## A target band gap among crystals of three elements

This section describes a search over 12 crystals of three elements. The target is a band gap of 1.11 eV, with a tolerance of 0.20 eV, and each band gap is computed with HSE06 in the unnamed plane-wave code, one candidate at a time. We took the structures as relaxed with r2SCAN and did not relax them again. The table below lists the mean atomic mass of each candidate, which is already known.

\begin{tabular}{lrr}
\hline
candidate & structure & mean atomic mass (u) \\
\hline
RbTaO3 & cubic perovskite & 62.9 \\
AlRh2W & P4/mmm & 104.2 \\
La2Ti2O7 & Cmc2\_1 & 44.1 \\
MgZnO2 & P4/mmm & 30.4 \\
In4NiCu & P4/mmm & 96.9 \\
ZnCd5S6 & P3m1 & 68.3 \\
Hg5Se4S & R3m & 135.1 \\
GaBAs2 & R3m & 57.6 \\
ScTaO4 & C2/c & 48.3 \\
ZrCo2Si2 & I4/mmm & 53.1 \\
YSc4N5 & C2/m & 33.9 \\
Ge2N2O & Cmc2\_1 & 37.9 \\
\hline
\end{tabular}

In crystals of three elements, as earlier results show, the band gap mostly decreases as the mean atomic mass becomes higher. This served as our guide in the search.

First we calculate ZrCo2Si2 and obtain 0.00 eV. The last result falls short, so we go to YSc4N5, where the mean atomic mass is lower (33.9 u). The calculation gives 0.96 eV. This crystal therefore meets the requirement, which completes the search after two runs.